The task was to determine the pressure that brings the maximum atomic spin moment of Co3Rh (P-6m2) to 1.53 μB within 0.01 μB. I used PBEsol in VASP 6.6.1 for this. The calculations can only be carried out at 0, 5, 10 and 20 GPa, so the answer is limited to these settings.

At 10 GPa, the first calculation gave 1.57 μB.

Since the value was too high and the direction was not yet known, I made a second run at 0 GPa, obtaining 1.62 μB.

A linear estimate from the last two runs places the target at about 18.0 GPa. I ran the nearest available setting, 20 GPa, and obtained 1.53 μB.

As this is within the tolerance, no further runs were needed. The search took three runs in total.

The runs described above are listed below in the order in which they were made.

```
pressure (GPa),max. spin moment of an atom (μB)
10,1.57
0,1.62
20,1.53
```